Target band gap for CF4 (C2/c), varying the pressure

Goal: find the pressure at which the band gap of CF4 (C2/c) reaches 12.810 eV, within 0.060 eV. Calculations with HSE06+D3 in VASP 6.6.1 answer this. Possible settings: 0, 2, 4, 6 and 8 GPa only.

At 0 GPa the result is 11.808 eV. The first run used an extreme setting and gave a value that is too low, so only settings on one side remain. Next is 2 GPa, which gives 12.298 eV. By a straight line through the last two points, the target lies at about 4.1 GPa. The run at 4 GPa, the closest setting available, gives 12.577 eV. A linear estimate from the last two runs points to about 5.7 GPa. The closest available setting, 6 GPa, gives 12.791 eV. This is within the tolerance, so the search ends.

Runs described so far, listed in the order made:

| pressure (GPa) | band gap (eV) |
|---|---|
| 0 | 11.808 |
| 2 | 12.298 |
| 4 | 12.577 |
| 6 | 12.791 |